At what strain along [001] under uniaxial stress does ScInCu2O4 (C2/m) reach a volume per atom of 12.95 Å³, to within 0.01 Å³? Calculations with PET-OMAD-S+D3(BJ) in UPET answer this. The set of possible runs is fixed: -1.5, -0.75, 0, +0.75 and +1.5 %.

A first calculation at 0 % yields 12.85 Å³.

As stretching a crystal usually gives it more volume, and the result so far is too low, +0.75 % is tried next. It yields 12.90 Å³.

From a straight line through the last two runs, the target should lie near +1.50 %. A run at +1.5 %, the nearest setting on offer, gives 12.95 Å³.

The result lies within the tolerance, which ends the search after three runs.